Out of 15 crystals that contain bromine, one with a Debye temperature of 120.9 K is sought, within 4.0 K. Each candidate is calculated in turn with PET-OMat-S+D3(BJ) in UPET 0.3.1. The mean nearest-neighbour distance of each candidate is known from earlier calculations:

```
candidate             mean nearest-neighbour distance (Å)
MgSn2I3Br3 (P-31m)                                   2.86
InAgBr4 (P2_1/c)                                     2.68
Cs2BrCl (R-3m)                                       3.54
RbKIBr (P4/mmm)                                      3.47
Rb2SnBr6 (Fm-3m)                                     2.89
MgSn2I3Br3 (P31m)                                    2.85
Cs2V2I3Br3 (P-3m1)                                   2.95
Cs2SnBr6 (Fm-3m)                                     2.92
Mg2AsBr (R3m)                                        2.56
In2IBr (Amm2)                                        3.12
SrBiBrO2 (Cmcm)                                      2.50
Cs2Ca2Br5Cl (I4/mmm)                                 3.02
Al2PBrCl2 (P2/m)                                     2.26
Cs2Ca2BrCl5 (I4/mmm)                                 2.94
KAgBr2 (P4/mmm)                                      3.05
```

In crystals that contain bromine, as earlier results show, the Debye temperature mostly falls as the mean nearest-neighbour distance rises: a larger mean nearest-neighbour distance goes with a lower Debye temperature. This guides the search.

The search starts with In2IBr, which gives 130.9 K. Too high. The search moves to a larger mean nearest-neighbour distance and takes RbKIBr (3.47 Å). Its result is 133.9 K. The result for RbKIBr moved away from the target, against the rule of thumb. So the mean nearest-neighbour distance is not all that counts. The search goes on. Since the value is too high, Cs2BrCl is chosen next for its larger mean nearest-neighbour distance, 3.54 Å. It gives 118.6 K. That settles it: this is the crystal that was looked for.